Finding a crystal with a chosen band gap among crystals that contain sulfur

The question here is which of 14 crystals that contain sulfur has a band gap of 0.913 eV, within 0.100 eV. The band gap is calculated one candidate at a time with HSE06@PBE in GPAW. These calculations start from structures that had previously been relaxed with PBE.

The mean atomic mass of each candidate is already known and is listed in the following table.

```
candidate           mean atomic mass (u)
BeS (wurtzite)                        21
Li2ZnSnS4 (Pmn2_1)                    41
CsLiSO4 (P6_3)                        34
SnS2 (I-42d)                          61
AgBS2 (R3m)                           46
Mg6Te3Se2S (Cm)                       60
Zn8SeS7 (Pm)                          52
Mg4Te3S (P-4m2)                       64
MgCdSeS (Pmm2)                        62
Li3SI (R3)                            36
LaInS3 (P3m1)                         70
ZnHgSeS (R3m)                         94
Ge5Te4S (Cm)                          91
MgSnSeS (R3m)                         64
```

The choice of candidates is guided by earlier results for crystals that contain sulfur, in which a higher mean atomic mass mostly came with a smaller band gap. We start with LaInS3, which gives 2.218 eV. The result lies above the target. We therefore move to a higher mean atomic mass and calculate Ge5Te4S (91 u), which yields 0.874 eV. The search is complete after two runs, with this crystal as the result.